Calculations with AM05 in VASP determine the density of 15 crystals that contain aluminium, one at a time, until one comes to 5.1 g/cm³, within 0.4 g/cm³.

For each candidate, the mean atomic mass is known in advance:

<table>
<tr><th>candidate</th><th>structure</th><th>mean atomic mass (u)</th></tr>
<tr><td>LiAlO2</td><td>I-42d</td><td>16.48</td></tr>
<tr><td>Sc3AlN4</td><td>R-3m</td><td>27.23</td></tr>
<tr><td>Al2SbP</td><td>R3m</td><td>51.67</td></tr>
<tr><td>AlCuAg2</td><td>I-4m2</td><td>76.57</td></tr>
<tr><td>AlGaIn2N4</td><td>Cm</td><td>47.80</td></tr>
<tr><td>AlAgPtRh</td><td>Pmmm</td><td>108.21</td></tr>
<tr><td>AlCuIr</td><td>P3m1</td><td>94.25</td></tr>
<tr><td>AlCuSn</td><td>I4mm</td><td>69.75</td></tr>
<tr><td>BaAlSi</td><td>P-6m2</td><td>64.13</td></tr>
<tr><td>TiNbAl2Pt4</td><td>P4/mmm</td><td>121.88</td></tr>
<tr><td>Al5SbAsP3</td><td>Pm</td><td>42.45</td></tr>
<tr><td>YAlIn2O6</td><td>R3</td><td>44.15</td></tr>
<tr><td>SrAl2InAs</td><td>P3m1</td><td>66.27</td></tr>
<tr><td>Al4CuRh</td><td>I422</td><td>45.73</td></tr>
<tr><td>AlGaO3</td><td>cubic perovskite</td><td>28.94</td></tr>
</table>

The choice among crystals that contain aluminium is guided by earlier results. Within crystals that contain aluminium, a higher mean atomic mass mostly comes with a higher density.

1. For Sc3AlN4, the first candidate, the density comes out as 4.3 g/cm³.
2. The target lies above this value, so AlGaO3, at a higher mean atomic mass of 28.94 u, is calculated next: 5.0 g/cm³.

This crystal satisfies the target, and no further candidates are needed.